**Si7PbC8 (P3m1): finding the strain along [0001] under uniaxial stress for a given density**

Problem: at which strain along [0001] under uniaxial stress does the density of Si7PbC8 (P3m1) reach 4.688 g/cm³, to within 0.004 g/cm³? This is answered by calculations with LDA in GPAW 26.7.0. Calculations can only be run at the following settings: -0.75, 0, +0.75 and +1.5 %.

A first calculation at 0 % yields 4.713 g/cm³. The value so far is too high. Since stretching a crystal usually lowers its density, the next setting to try is +0.75 %, which gives 4.686 g/cm³. This falls within the tolerance, which ends the search.